The task is to find, among 11 crystals of two elements, one with a maximum zone-centre phonon frequency without LO shift of 168 cm⁻¹ within 5 cm⁻¹. Candidates are calculated one by one with EAM in LAMMPS. The following table lists the volume per atom for every candidate, taken from earlier calculations.

| candidate | structure | volume per atom (Å³) |
|---|---|---|
| CoAg3 | R-3m | 15.671 |
| AgW3 | Fm-3m | 16.642 |
| CuPd3 | I4/mmm | 14.108 |
| Ta5W3 | P2/m | 17.111 |
| TaPd | CsCl type | 17.363 |
| CuAg | Pmmn | 14.931 |
| CoCu5 | P-3m1 | 11.706 |
| ZrTa | R-3m | 20.605 |
| W4Mo3 | Fmmm | 15.843 |
| Ta5Co11 | P4mm | 12.673 |
| Al3Cu | Cu3Au type | 15.563 |

The search is guided by a trend seen in earlier results for crystals of two elements: where the volume per atom is larger, the maximum zone-centre phonon frequency without LO shift is mostly lower.

For the first candidate, Al3Cu, the maximum zone-centre phonon frequency without LO shift comes out as 296 cm⁻¹. This is too high, so the next candidate has a larger volume per atom: ZrTa, at 20.605 Å³. It gives 165 cm⁻¹. Its result meets the target of 168 cm⁻¹ within the tolerance, and the search among the crystals ends.